The aim is the biaxial strain in the (0001) plane at which WMoSe2S2 (P3m1) has a density of 7.8 g/cm³ (tolerance 0.1 g/cm³). Runs were done with PBE+D3(BJ) in VASP 6.6.1. Only -3.6, -2.4, -1.2 and 0 % can be run, and nothing in between.

The initial calculation at -1.2 % gives 7.6 g/cm³. The last value is too low, and stretching a crystal usually lowers its density. The next setting is therefore -2.4 %, with a result of 7.8 g/cm³. That is within the tolerance of the target, so the search stops here after two runs.